## Searching among point defects in crystals that contain aluminium for a given substitution energy

The search concerns 11 point defects in crystals that contain aluminium, and the goal is a substitution energy of 6.95 eV, within 0.10 eV. With PBE in VASP 6.6.1, the candidates are calculated one at a time.

The table that follows lists the distance to the site's neighbours of each candidate, taken from earlier calculations.

```
candidate   crystal structure                      defect  mean distance to neighbours (Å)
Al6CoAg3                 P3m1  Pb-doped, cell of 30 atoms                            2.611
AlB2P3                   P3m1  Pb-doped, cell of 24 atoms                            2.566
Al5Ga2InN8              P-42m  Hg-doped, cell of 32 atoms                            2.219
AlAg                     P2/m  Zn-doped, cell of 32 atoms                            2.883
ZnAl2Se4                  I-4  Cd-doped, cell of 35 atoms                            2.646
AlIn5Sb6                   Cm  Si-doped, cell of 24 atoms                            2.697
Ca4AlBi                  P4mm  Na-doped, cell of 24 atoms                            3.553
BaCaAl8                  Cmmm  Cs-doped, cell of 40 atoms                            3.534
AlRu                CsCl type  Au-doped, cell of 32 atoms                            2.693
ZnAl3              Cu3Au type  Cu-doped, cell of 32 atoms                            2.792
ZnAl6                    R-3m  Fe-doped, cell of 28 atoms                            2.776
```

Among point defects in crystals that contain aluminium, a larger distance to the site's neighbours has mostly gone together with a lower substitution energy in earlier results, and the search makes use of this.

For Cd-doped ZnAl2Se4, the first candidate, the calculation gives 2.08 eV. Since the value falls short of the target, the search moves to Hg-doped Al5Ga2InN8, whose distance to the site's neighbours of 2.219 Å is smaller. Its result is 6.96 eV. With this result inside the tolerance, the search among the crystals stops here.